The question: which of 11 crystals of space group P-3m1 has a maximum zone-centre phonon frequency without LO shift of 335.5 cm⁻¹, within 10.0 cm⁻¹? The maximum zone-centre phonon frequency without LO shift is calculated with MACE-MPA-0 in MACE 0.3.16, for one candidate at a time.

Below is the volume per atom for each candidate. These values come from earlier calculations.

\begin{tabular}{lr}
\hline
candidate & volume per atom (Å³) \\
\hline
VMnAs2 & 15.85 \\
Ba2Sr7 & 56.02 \\
AgAuO2 & 13.80 \\
Ca2MgO3 & 12.57 \\
Co2Cu & 11.23 \\
Fe3Ir6Si2Ge & 13.82 \\
Al3Co & 14.05 \\
Y2SO2 & 16.71 \\
TaVC2 & 10.56 \\
CuPtSn2 & 20.29 \\
NiCu3Ir2 & 12.89 \\
\hline
\end{tabular}

We use a rule from earlier results for crystals of space group P-3m1. A larger volume per atom usually comes with a lower maximum zone-centre phonon frequency without LO shift. This guides the choice.

VMnAs2 comes first. Its maximum zone-centre phonon frequency without LO shift is 236.7 cm⁻¹. The result is below the target. We move to TaVC2, with a smaller volume per atom of 10.56 Å³. Its result is 615.1 cm⁻¹. A straight line through the last two results puts the target at a volume per atom of about 14.47 Å³. Of the candidates left, Al3Co comes nearest, at 14.05 Å³, and it gave 279.9 cm⁻¹. Drawing a straight line through the last two results suggests a volume per atom of about 13.47 Å³. Next is AgAuO2, which comes nearest with 13.80 Å³. It returns 337.0 cm⁻¹. That matches 335.5 cm⁻¹. The search ends after four runs.